We search 9 crystals that contain aluminium for a band gap of 3.02 eV, with a tolerance of 0.20 eV, calculating one candidate at a time with r2SCANh in VASP 6.6.1. Each crystal structure was first relaxed with PBE, and the calculations were then performed on the relaxed structures. For every candidate, the mean atomic mass is already known and is given in the following table.

| candidate | structure | mean atomic mass (u) |
|---|---|---|
| AlGaIn2O6 | R3 | 42 |
| La2AlBiO6 | R-3 | 61 |
| AlGa2Sb3 | P6_3mc | 89 |
| AlGa2InO6 | R3 | 38 |
| Al3Sb2As | Imm2 | 67 |
| ScAl3N4 | Pm | 23 |
| MgZrAl2O6 | R32 | 27 |
| Al2GaSb3 | P3m1 | 81 |
| AlBN2 | P3m1 | 16 |

To guide the choice, we rely on earlier results for crystals that contain aluminium: where the mean atomic mass is higher, the band gap is mostly smaller.

First, MgZrAl2O6 is calculated, giving a band gap of 5.15 eV. To bring the value down, we pick a crystal with a higher mean atomic mass: La2AlBiO6, at 61 u. This gives 2.93 eV. That matches the target of 3.02 eV within the tolerance, and the search is complete after two runs.